We search for the biaxial strain in the (010) plane that brings the density of HfTi3N2 (Amm2) to 7.50 g/cm³, within 0.01 g/cm³, using PET-OMAD-S calculations in UPET 0.3.1. Only the settings -0.5, 0, +0.5 and +1 % are accessible to the calculations.

The first run, at 0 %, gives 7.57 g/cm³. The value so far is too high. Since stretching a crystal usually lowers its density, the next setting is +1 %, which gives 7.44 g/cm³. The last two runs, joined by a straight line, point to about +0.54 %. The nearest setting, +0.5 %, gives 7.50 g/cm³. With the target of 7.50 g/cm³ met within tolerance, no further run is needed. The search took three runs.